Here is how I searched 8 crystals of space group R-3 that contain oxygen for a band gap of 4.007 eV, to within 0.100 eV. Each candidate was calculated separately with WC in FLEUR. The crystal structures I started from were relaxed with r2SCAN.

These are the candidates, each with its known mean atomic mass:

```
candidate  mean atomic mass (u)
CdSnO3                     55.8
KNbO3                      36.0
HfZnO3                     58.4
La2O3                      65.2
NaNbO3                     32.8
LiNbO3                     29.6
CaSnO3                     41.4
LiBiO3                     52.8
```

The choice was guided by earlier results on crystals of space group R-3 that contain oxygen: those with a higher mean atomic mass mostly have a smaller band gap.

The first crystal I calculated was HfZnO3, which gave 3.847 eV.

As the last result was too low, the search moved to a lower mean atomic mass and took CdSnO3 (55.8 u), giving 1.106 eV.

CdSnO3 went the wrong way, contrary to what I expected from its mean atomic mass. So mean atomic mass is only part of the picture, and I continued. As the last result was too low, the search moved to a lower mean atomic mass and took LiNbO3 (29.6 u), giving 3.969 eV.

So this one fits, and I did not need to look further.